Using PBEsol in VASP, we look for the biaxial strain in the (010) plane that brings the mean nearest-neighbour distance of HfTi3O8 (Cmmm) to 1.940 Å, within 0.002 Å. You may choose only among -1.5, -0.75, 0, +0.75 and +1.5 %, since no other settings can be run.

A first calculation at −0.75 % yields 1.950 Å.

To correct a value that is too high, we use the fact that stretching a crystal usually moves its atoms apart. This leads to −1.5 %, and the run gives 1.939 Å. That is close enough to 1.940 Å, and no further runs are needed.